For SiO2 (rutile), we search for the strain along [110] under uniaxial stress that brings the c-axis lattice thermal conductivity at 300 K to 100 W/(m K). A result within 2 W/(m K) counts as a match. The method is PET-MAD-S 1.6, and the program is UPET. Only the following settings are possible for the runs: -2, -1, 0, +1 and +2 %.

The first result, at 0 %, is 105 W/(m K). That is too high. To find out which way to go, we make a second run at -1 %. The result is 111 W/(m K).

From the last two runs, a straight line puts the target near +0.8 %. We use +1 %, which is nearest. This gives 97 W/(m K). The search ends without a match. The target is 100 W/(m K). The results for 0 % and +1 % lie on either side of it, but neither is close enough. The best is +1 %, which gave 97 W/(m K). Linear interpolation puts the target at about +0.6 %.